The target is a density of 1.902 g/cm³ ± 0.010 g/cm³ for Mg (hcp). The required pressure is found from PBE runs in SIESTA 5.4.2. Calculations are available only at 0, 1.5, 3 and 6 GPa.

The first run, at 0 GPa, gives 1.769 g/cm³.

Because pressure raises the density, a value that is too low points to 3 GPa. It gives 1.902 g/cm³. With 1.902 g/cm³, the run at 3 GPa meets the target. The search took two runs.